# Adjusting pressure to reach a chosen lattice parameter a in BP (wurtzite)

Goal: a lattice parameter a of 3.135 Å (tolerance 0.004 Å) for BP (wurtzite), by adjusting the pressure. Method: PBEsol in VASP. In this setup, runs are possible only at 0, 4, 8 and 16 GPa.

At 4 GPa, the first result was 3.156 Å.

The last value was too high. Because pressure usually shortens the lattice parameters, I chose 8 GPa for the next run, and it gave 3.134 Å. The result lies within the tolerance of the target, so no further runs are needed.